Band gap among crystals that contain aluminium

The question was which of 11 crystals that contain aluminium had a band gap of 0.789 eV, within 0.100 eV. The band gap was calculated for one candidate at a time with PBE+D3(BJ) in the unnamed plane-wave code. Values of formation energy from earlier calculations were available for all candidates and are given below.

```
candidate   structure  formation energy (eV/atom)
AlBAs2           Amm2                        0.46
Al2TeSe         P-6m2                       -0.44
Al3B5P8          P3m1                        0.03
Al3B5N8            Pm                       -0.78
AlB2P3          P-6m2                        0.06
AlB7N8          P-6m2                       -0.84
AlAuF4           Cmmm                       -2.30
AlB5P3N3         Amm2                       -0.09
AlB2Sb3         P-6m2                        0.55
Al6TeSe2S3         Cm                       -0.70
AlB2As3         P-6m2                        0.28
```

The search was guided by a trend seen earlier for crystals that contain aluminium: where the formation energy was higher, the band gap was mostly smaller. The calculation for AlB2P3, the starting candidate, gave 0.000 eV. Too low. The search moved to a lower formation energy and chose Al6TeSe2S3, at -0.70 eV/atom, which gave 1.242 eV. A linear estimate from the last two results placed the target near a formation energy of -0.42 eV/atom. The closest candidate left was Al2TeSe, with -0.44 eV/atom, which gave 0.853 eV. This was the crystal sought, and the search ended after three runs.